Our goal is an ionisation energy of 4.7 eV, within 0.1 eV, among 10 films with (11-20) faces. We run vdW-DF-cx in SIESTA 5.4.2 on one candidate at a time. Structure relaxation was done beforehand, using PBE.

From earlier calculations we already know the band gap of every candidate. The values are collected here:

| candidate | crystal structure | film | band gap (eV) |
|---|---|---|---|
| GaInN2(11-20) | R3m | 6.8 Å | 0.85 |
| Al3In2N5(11-20) | – | 8 Å, In at the surface | 0.96 |
| Al4SiC2(11-20) | R-3m | 3.6 Å | 0.70 |
| AlBN2(11-20) | P3m1 | 5.7 Å | 2.40 |
| CsRbICl(11-20) | R3m | 5.1 Å | 4.26 |
| Ga2InAs3(11-20) | P3m1 | 8.3 Å | 1.06 |
| MgZn2Te3(11-20) | P3m1 | 6.7 Å | 2.18 |
| InCuO2(11-20) | R-3m | 8.4 Å | 0.22 |
| BaSrO2(11-20) | R-3m | 9.6 Å | 1.73 |
| CdHgSeS(11-20) | P3m1 | 4.3 Å | 2.07 |

Earlier results for films with (11-20) faces show that those with a larger band gap mostly have a higher ionisation energy. We use this to guide the choice.

Our first candidate, GaInN2(11-20), gives an ionisation energy of 5.3 eV.

Too high. We pick InCuO2(11-20), whose band gap is smaller at 0.22 eV, and obtain 4.6 eV.

This crystal meets the target of 4.7 eV within the tolerance, so we stop after two runs.